### Search among crystals of two elements for a target mean nearest-neighbour distance

The aim was to find which of 14 crystals of two elements had a mean nearest-neighbour distance of 2.2410 Å, within 0.0400 Å. The mean nearest-neighbour distance was calculated for one candidate at a time with revTPSS in VASP. The following table lists the mean atomic mass of each candidate, which was known before any calculation.

```
candidate   structure  mean atomic mass (u)
Sb2O3           P-3m1                    58
CoS         NiAs type                    45
GeO2         P4_2/mnm                    35
MnPd        CsCl type                    81
LaBi        rock salt                   174
Cu3P        ReO3 type                    55
Zr3Ga      Cu3Au type                    86
HfN         NiAs type                    96
VGa2           P6_222                    63
SiSn             R-3m                    73
LaN         rock salt                    76
PbS         rock salt                   120
PtPb4            Ccce                   205
CrB          I4_1/amd                    31
```

Among crystals of two elements, a higher mean atomic mass mostly went with a larger mean nearest-neighbour distance in earlier results, and the search made use of this.

1. MnPd was taken as the first candidate. Its mean nearest-neighbour distance was 2.6677 Å.
2. This was too high, so a crystal with a lower mean atomic mass came next: CrB, with a mean atomic mass of 31 u. It gave 1.9552 Å.
3. A straight line through the last two results put the target at a mean atomic mass of about 51 u. Of the crystals left, Cu3P came nearest (55 u), and it gave 2.1659 Å.
4. The straight line through the two latest results met the target at a mean atomic mass of about 64 u, and VGa2, at 63 u, was the nearest candidate left. It gave 2.5624 Å.
5. The result was above the target, and the next candidate was chosen with a lower mean atomic mass. This was Sb2O3 (58 u), which gave 2.2485 Å.

The value was within the tolerance, so this crystal was taken as the result of the search.